This section searches for the biaxial strain in its plane that gives Sn2TeSe (single layer) an effective hole mass of 0.185 mₑ, within 0.008 mₑ, using r2SCAN in VASP. The workflow can run calculations only at -1, 0, +1 and +2 %.

The search begins with a run at 0 %, which gives 0.227 mₑ.

Since the result is too high and a single point says nothing about the direction, we add a run at +1 %, which gives 0.277 mₑ.

A linear estimate based on the last two runs points to about −0.8 %. At −1 %, the closest setting available, we obtain 0.186 mₑ.

The result is within the tolerance, which ends the search.